The task is to pick from 10 films with (001) faces the one whose electron affinity is 1.5 eV, to within 0.1 eV. Each candidate in turn is calculated with HSE06@PBE, using GPAW 26.7.0. PBEsol was used for the relaxation that preceded these calculations. Earlier calculations give the band gap of each candidate:

```
candidate      crystal structure             film  band gap (eV)
K2MgH2F2(001)             I4/mmm            6.6 Å          4.346
ZnP2(001)               P4_12_12            9.2 Å          2.133
ZnO(001)               rock salt           14.9 Å          2.570
SiGe(001)                   C2/c  5.6 Å, H-capped          2.808
BeO(001)                P4_2/mnm           12.1 Å          7.147
KClO4(001)                  Pnma            7.3 Å          7.646
KF(001)                rock salt           15.9 Å          7.185
CaO(001)               rock salt           14.3 Å          4.341
KI(001)                rock salt            7.0 Å          4.983
AlGaO3(001)                 C2/m           11.1 Å          3.679
```

A guide for films with (001) faces: when the band gap is larger, the electron affinity is mostly smaller. Earlier results show this.

We start with ZnO(001), which gives 4.0 eV. This lies above the target. We move to a larger band gap and pick BeO(001) (7.147 eV). It gives 1.2 eV. This lies below the target. We move to a smaller band gap and pick KI(001) (4.983 eV). It gives 1.5 eV. So this crystal is the one. The search took three runs.